The goal is a maximum zone-centre phonon frequency without LO shift of 739.39 cm⁻¹ for Ba2LaNbO6 (C2/m), with a tolerance of 0.70 cm⁻¹. We vary the biaxial strain in the (001) plane and calculate each case with PET-OMAD-S in UPET. The available settings are limited to -3.6, -2.4, -1.2 and 0 %. Other settings cannot be computed.

Our first run is at 0 %. It yields 725.17 cm⁻¹. The opening run, at one extreme of the settings, fell short of the target. Because of this, only settings on one side are left. We try −2.4 % next and obtain 733.60 cm⁻¹. Drawing a straight line through the last two results, we expect the target near −4.0 %. We run at −3.6 %, the closest setting available, and obtain 739.66 cm⁻¹. This is within the tolerance of the target, so the search ends after three runs.

Here are all the runs from this text, set out in order. The first row is the first run made.

```
strain (%)  max. phonon at Γ, no LO shift (cm⁻¹)
0                                         725.17
−2.4                                      733.60
−3.6                                      739.66
```